The mean nearest-neighbour distance of SiC (P6_3mc) was to be brought to 1.869 Å, within 0.001 Å, by choosing the strain along [0001] under uniaxial stress. Each run used PET-OMat-S in UPET. Runs were possible only at -2.4, -1.6, -0.8 and 0 %.

Run 1 was made at 0 % and gave 1.894 Å. The value so far was too high. Since stretching a crystal usually moves its atoms apart, the next run used -0.8 %, which gave 1.889 Å. The last step went the right way but not far enough, so the next run was at -2.4 %. It gave 1.869 Å. The tolerance was met at this point, and the search for 1.869 Å was complete.

For reference, each run is listed below in order of execution.

```
strain (%)  mean nearest-neighbour distance (Å)
0                                         1.894
-0.8                                      1.889
-2.4                                      1.869
```